To find the pressure that brings the volume per atom of NiCu (WC type) to 11.043 Å³ within 0.020 Å³, a series of PBE calculations was run in VASP. Calculations are, however, available only at 0, 2.5, 5 and 7.5 GPa, so the answer must be drawn from these settings alone.

Starting at 7.5 GPa, one obtains 10.907 Å³. Because pressure lowers the volume per atom, a value that is too low indicates which side of the range to explore. The next run, at 5 GPa, yields 11.047 Å³. The result lies within the tolerance, so no further runs are needed.